The question was which of 15 crystals that contain arsenic has a maximum zone-centre phonon frequency without LO shift of 196.8 cm⁻¹, to within 30.0 cm⁻¹. I calculated the maximum zone-centre phonon frequency without LO shift for one candidate at a time with PET-OMAD-S+D3(BJ) in UPET 0.3.1. The table below gives the bulk modulus for each candidate, taken from earlier calculations.

```
candidate,bulk modulus (GPa)
Al5GaAs2P4 (Cm),82.00
AlIn4Sb3As2 (R3m),51.90
InAs (wurtzite),58.51
In5As2P3 (Imm2),64.91
Al4SbAs3 (R3m),66.18
In2AsP (P-4m2),64.15
Al4AsP3 (Amm2),83.17
Al2In4B2Sb3As5 (C2),66.78
AlGa2As3 (P3m1),70.36
Al4B3As6N (R3m),95.50
SbAsTe2Se (P2_1/m),51.67
AlBAsN (R3m),154.94
Al2B2AsP3 (Amm2),110.64
Al4Ga3As6N (R3m),78.35
Al2In5As6N (Imm2),70.14
```

For crystals that contain arsenic, previous results suggest that where the bulk modulus is higher, the maximum zone-centre phonon frequency without LO shift is mostly higher too. I let that guide the search. I started with Al5GaAs2P4, which came out at 447.9 cm⁻¹. Since the result is above the target, I picked AlIn4Sb3As2, whose bulk modulus is lower, at 51.90 GPa. It came out at 319.3 cm⁻¹. Too high, so I moved to a crystal with a lower bulk modulus, namely SbAsTe2Se (51.67 GPa), which gave 190.6 cm⁻¹. This crystal fits the target, so no further candidates needed checking.